# The maximum zone-centre phonon frequency without LO shift of LaC2 (I4/mmm) as a function of pressure: locating a target value

At which pressure does LaC2 (I4/mmm) reach a maximum zone-centre phonon frequency without LO shift of 1655.88 cm⁻¹, within 0.90 cm⁻¹? We determine this by PBE calculations with VASP 6.6.1. For this question, only the settings 0, 2, 4, 6 and 8 GPa are open to us in the runs.

The starting point is 0 GPa, with a result of 1645.98 cm⁻¹. We started at the edge of the range of settings, and the value obtained there falls short of the target. This leaves only one side open. The second step therefore takes 4 GPa, and the calculation returns 1655.58 cm⁻¹. That is close enough to the target, and no further run is needed.